We now ask which of 9 crystals of space group P-4m2 has a maximum zone-centre phonon frequency without LO shift of 244 cm⁻¹, within 10 cm⁻¹. The maximum zone-centre phonon frequency without LO shift is calculated with SCAN in VASP 6.6.1, one candidate at a time. The table below lists the mean atomic mass of each candidate, which is already known.

```
candidate  mean atomic mass (u)
GaInAs2                    83.6
Ga2SbP                     73.0
AlInAs2                    72.9
InBN2                      38.4
InAlSb2                    96.3
AlInBi2                   139.9
Al2SbAs                    62.7
In2SbP                     95.6
ScInN2                     46.9
```

In earlier results for crystals of space group P-4m2, crystals whose mean atomic mass is higher mostly have a maximum zone-centre phonon frequency without LO shift that is lower. This gives us a reasonable order in which to try the candidates. Our starting candidate is Al2SbAs. Its maximum zone-centre phonon frequency without LO shift turns out to be 369 cm⁻¹. We are above the target, and a crystal with a higher mean atomic mass comes next: GaInAs2, at 83.6 u. Its result is 247 cm⁻¹. With this, the target of 244 cm⁻¹ is met, and the search among the crystals ends.